Searching crystals of two elements for a chosen band gap

To find a crystal with a band gap of 7.78 eV, within 0.20 eV, among 11 crystals of two elements, we calculate the band gap of the candidates one by one, with HSE06 in the unnamed code. The geometry of each crystal comes from an earlier relaxation with PBEsol.

The table below lists the known mean atomic mass of each candidate.

```
candidate	mean atomic mass (u)
TiO2 (rutile)	26.6
Cu2Se (Pn-3m)	68.7
NdS (rock salt)	88.2
ZrTi (P-3m1)	69.5
Sn3O4 (P4_2/mbc)	60.0
Nb2Au3 (I4/mmm)	155.3
MnSi (P2_13)	41.5
Ti3Bi (P6_3/mmc)	88.1
Al2O3 (R-3)	20.4
GeO2 (P6_222)	34.9
Sr3P2 (P-3m1)	65.0
```

For crystals of two elements, earlier results suggest that where the mean atomic mass is higher, the band gap is mostly smaller. That points us toward the next candidate. We start with ZrTi, which gives 0.00 eV. The result falls short of the target. Next comes Al2O3, with a lower mean atomic mass of 20.4 u, and it gives 7.76 eV. With this crystal the target of 7.78 eV is met, and the search ends after two runs.